Finding the biaxial strain in the (001) plane that gives GaInP2 (P-4m2) the wanted minimum direct gap

For GaInP2 (P-4m2), I searched for the biaxial strain in the (001) plane that gives a minimum direct gap of 0.967 eV, within 0.010 eV. The runs used RPBE in GPAW with local orbitals. The structures were not relaxed with the method used here. That step was done with PBE. At the moment the only settings I can compute are -1.5, 0, +1.5 and +3 %.

The first run, at +3 %, gives 0.681 eV. Since the first run already used a setting at the end of the range, there was nowhere to go but back. Its value had been too low. I moved to 0 %. That run gives 0.907 eV. A linear estimate through the last two runs points to about -0.8 %. -1.5 % is the nearest setting available, and it gives 0.969 eV. This hits the target: -1.5 % gives 0.969 eV.

Here are all the runs, in the order I made them.

| strain (%) | minimum direct gap (eV) |
|---|---|
| 3 | 0.681 |
| 0 | 0.907 |
| -1.5 | 0.969 |